**Finding a crystal with a given minimum direct gap among crystals of four elements**

The search covers 12 crystals of four elements. Sought: a minimum direct gap of 0.46 eV within 0.10 eV, calculated with r2SCAN in the unnamed plane-wave code, one candidate per run. Formation energy of each candidate, from earlier calculations:

```
candidate           formation energy (eV/atom)
ZnCd2SeS2 (Imm2)                         −0.84
KYNiO3 (Imm2)                            −2.18
BeCdHgSe3 (P3m1)                         −0.54
Mg2Cd2HgTe5 (R3m)                        −0.69
Al2GaInO6 (P-6m2)                        −2.23
SrBiIO2 (Cmcm)                           −2.07
Ga2In2Te5S (Cm)                          −0.45
AlAgHg2Se4 (I-42m)                       −0.49
Al3GaInSb5 (R3m)                         −0.24
Zn2InCuS4 (I-42m)                        −0.82
CsNaNb2O6 (P4/mmm)                       −2.58
La2Lu2Y2O9 (P3m1)                        −3.72
```

Guide for the search: in crystals of four elements, earlier results pair a higher formation energy mostly with a smaller minimum direct gap. The first candidate, Al2GaInO6, gives 2.68 eV. The result is too high. The next candidate is Ga2In2Te5S, with a higher formation energy of −0.45 eV/atom. It gives 0.33 eV. Straight-line estimate: formation energy −0.55 eV/atom. Next: BeCdHgSe3, at −0.54 eV/atom. Result 0.65 eV. A higher formation energy should lower the result. Candidate AlAgHg2Se4 (−0.49 eV/atom) gives 0.43 eV. This crystal meets the target within tolerance, found after four runs. End of search.